Which strain along [110] under uniaxial stress gives CdSe (zinc blende) a volume per atom of 27.58 Å³, to within 0.03 Å³? Calculations with bond-order in LAMMPS are used to find out. Consider only -3, -1.5, 0, +1.5 and +3 %, since runs at any other setting are not possible here.

Start with +3 %. The result is 27.86 Å³.

The value so far is too high. Since stretching a crystal usually gives it more volume, the next setting is +1.5 %. It gives 27.73 Å³.

The line through the two most recent results meets the target at roughly -0.2 %. Rounded to an available setting, this is 0 %, giving 27.60 Å³.

The result is within the tolerance of the target value, so no further run is needed. The search took three runs.